Tuning the strain normal to the plane of Y2GaInO6 (P-6m2) by varying the biaxial strain in the (10-10) plane

For Y2GaInO6 (P-6m2), a strain normal to the plane of -1.1 % is wanted, with a tolerance of 0.1 %. The biaxial strain in the (10-10) plane is changed from run to run, and the strain normal to the plane is calculated each time with SevenNet-0 in SevenNet. Calculations can be run only at the following settings: -1, -0.5, +0.5 and +1 %.

A value of -0.5 % is found in the first run, which is made at +0.5 %.

The result obtained so far is too high. This can be corrected by using the fact that a crystal that is stretched in a plane usually gets thinner across it. On that basis +1 % is chosen, giving -1.1 %.

The required accuracy has been reached, and the search is finished with two runs.